The question here is the pressure at which CrSi2 (P6_222) attains a density of 5.255 g/cm³, within 0.007 g/cm³, and it is answered by calculations with PBEsol in Quantum ESPRESSO. Runs could be performed at 0, 1.5, 3 and 4.5 GPa and at no other settings.

Starting at 0 GPa, the value obtained is 5.167 g/cm³. The value so far was too low. Since pressure raises the density, the next run moved to 3 GPa, which gave 5.239 g/cm³. The last step went the right way but not far enough, so the next run is at 4.5 GPa, further on. It gives 5.275 g/cm³. The search therefore ends without a match. Its closest result is 5.239 g/cm³, obtained with 3 GPa. The target of 5.255 g/cm³ lies between the results for 3 GPa and 4.5 GPa, and a straight line through them would reach it at roughly 3.7 GPa.